# Identifying, among crystals that contain selenium, a crystal of given band gap

This search looks for a crystal with a band gap of 1.57 eV, within 0.08 eV, among 14 crystals that contain selenium. Each candidate is calculated separately with G0W0@HSE06 as implemented in VASP. The calculations used structures previously relaxed with HSE06. The following table lists the mean atomic mass, already known, for each candidate.

```
candidate,mean atomic mass (u)
Ga2Ag2TeSe3 (C2),90.0
Ge4Te3Se (Cm),94.0
Y4Cu4Se3SO4 (I4mm),58.9
Y2Cu2SeSO2 (Imma),56.0
Al2CuAuSe4 (I-4),78.8
YCuSeO (P4/nmm),61.9
Ga2Cu2Se3S (C2),66.9
AlCuSe2 (I-42d),62.1
GeSe2 (P4_12_12),76.9
In2Ag2TeSe3 (C2),101.2
SnSe2 (I-42d),92.2
Ga2TeSe (Ima2),86.5
Y4Cu4SeS3O4 (I4mm),53.1
GaInAg2TeSe3 (P1),95.6
```

The selection relies on a trend seen in earlier results for crystals that contain selenium: a higher mean atomic mass mostly accompanies a smaller band gap.

Y4Cu4Se3SO4 is calculated first. Its band gap is 2.44 eV.

Since the value exceeds the target, the search moves to a higher mean atomic mass and takes GeSe2 (76.9 u). Its result is 2.52 eV.

The value for GeSe2 runs counter to the rule of thumb and moves away from the target. Factors other than the mean atomic mass evidently contribute, and further candidates are examined. With the value too high, the next choice is GaInAg2TeSe3, whose mean atomic mass of 95.6 u is higher. The calculation gives 1.26 eV.

A linear estimate from the last two results puts the target near a mean atomic mass of 91.0 u. The nearest remaining candidate is Ga2Ag2TeSe3 (90.0 u), which yields 1.52 eV.

This lies within the tolerance, which identifies this crystal as the one sought.